# Locating a crystal with a given minimum direct gap among crystals of space group Cc

In this exercise, the minimum direct gap of 10 crystals of space group Cc is calculated one candidate at a time, using HSE06 in VASP 6.6.1, until one comes within 0.20 eV of 4.96 eV. Earlier calculations have already provided the mean nearest-neighbour distance for all the candidates, which are listed here.

```
candidate	mean nearest-neighbour distance (Å)
Ga2Se3	2.39
HfGeN2O	1.82
MgAg2SnTe3S	2.60
CdAg2SnTe3S	2.62
PNO	1.56
Ag2HgSnTe3S	2.62
SbNO	1.92
In2S3	2.45
AsNO	1.73
SiGeN2O	1.69
```

Previous work on crystals of space group Cc shows that a larger mean nearest-neighbour distance mostly comes with a smaller minimum direct gap, which gives us a sensible order in which to try the candidates.

First, SbNO is calculated, giving a minimum direct gap of 3.09 eV.

Since the value is too low, we try PNO, whose mean nearest-neighbour distance is smaller at 1.56 Å. The result is 7.21 eV.

The last two results, joined by a straight line, point to a mean nearest-neighbour distance near 1.76 Å. We therefore try AsNO (1.73 Å), the nearest remaining candidate, and obtain 4.84 eV.

That matches the target of 4.96 eV within the tolerance, and the search is complete after three runs.